We sought the share of Zn replaced by Ca at which the formation energy of Hf4Zn3SnO12 (Im-3) reaches -2.97 eV/atom, within 0.03 eV/atom. The formation energy was calculated with PBEsol in GPAW 26.7.0. Only 0, 33.3, 66.7 and 100 % are available as settings for the runs.

The first run, at 100 %, gives -3.16 eV/atom.

An extreme setting was tried first. It gave a value that was too low, which left settings on one side only. The second run, with 66.7 %, gave -2.97 eV/atom. This lies within the tolerance, which ends the search after two runs.